The question here is which isotropic strain brings the shortest interatomic distance of PtS2 (CdI2 type) to 2.370 Å, with a tolerance of 0.001 Å. The runs were done with PBEsol in the unnamed code. Keep in mind that runs can be done only at -0.31, 0, +0.46 and +2.88 %.

The search begins with a run at +0.46 %, which gives 2.380 Å.

The value so far is too high. Since stretching the lattice lengthens the bonds, the next run uses -0.31 %, which gives 2.371 Å. The result lies within the tolerance, and the search is done after two runs.